This entry records a search among 13 crystals with the Heusler structure for one with a mean nearest-neighbour distance of 2.6280 Å, to within 0.0100 Å. Candidates are calculated one after another using CHGNet 0.3.0 in the chgnet package.

The following table gives the known mean atomic mass of each candidate.

\begin{tabular}{lr}
\hline
candidate & mean atomic mass (u) \\
\hline
TiCo2Sn & 71.1 \\
LiAl2Rh & 41.0 \\
LiGa2Pd & 63.2 \\
TiFe2Sn & 69.6 \\
RbTl2Bi & 175.8 \\
InFeCo2 & 72.1 \\
MnGaPt2 & 128.7 \\
LiInAg2 & 84.4 \\
VMn2Si & 47.2 \\
MnNi2Sn & 72.8 \\
LiGa2Ru & 61.9 \\
LiGa2Rh & 62.3 \\
LiIn2Rh & 84.9 \\
\hline
\end{tabular}

Earlier results for crystals with the Heusler structure show that those with a higher mean atomic mass mostly have a larger mean nearest-neighbour distance. This trend guides the choice of candidates here.

First, LiAl2Rh was calculated, giving 2.6094 Å. As the value is too low, the search moved to a higher mean atomic mass, choosing VMn2Si (47.2 u). The calculation gave 2.4537 Å. For VMn2Si, the result moved in the wrong direction. This shows that the mean atomic mass is not all that matters. The search continues with the remaining candidates. As the value is too low, the search moved to a higher mean atomic mass, choosing TiFe2Sn (69.6 u). The calculation gave 2.6182 Å. This identifies the crystal in question, and no further candidates were examined.